Among 10 crystals that contain niobium, we search for a transverse speed of sound of 1.9 km/s, with a tolerance of 0.1 km/s. The transverse speed of sound is calculated for one candidate after another, with SevenNet-l3i5 in SevenNet 0.13.0. For each candidate, the volume per atom is already known from earlier calculations. The table shows these values.

| candidate | volume per atom (Å³) |
|---|---|
| Ta2Nb3C5 (C2/m) | 11.4 |
| Ti7NbN8 (C2/m) | 9.8 |
| Li4NbZn3O8 (R-3m) | 9.9 |
| TiNbW2Si4 (Pmm2) | 15.0 |
| HfNb2C3 (P-3m1) | 11.8 |
| Sr3Hf2NbO9 (P4/mmm) | 14.0 |
| Ca2NbAlO6 (Fm-3m) | 11.7 |
| CsNbO3 (P4mm) | 18.9 |
| NbV3 (P4/mmm) | 14.8 |
| Nb2GeC (P3m1) | 17.1 |

Among crystals that contain niobium, a larger volume per atom mostly goes with a lower transverse speed of sound. This is known from earlier results. It guided my choice. The first candidate is Ti7NbN8. Its transverse speed of sound comes out as 4.8 km/s. That value is too high. We move to a larger volume per atom and take Nb2GeC, whose volume per atom is 17.1 Å³. The result is 1.9 km/s. This is within the tolerance of the target. So this is the crystal we were looking for.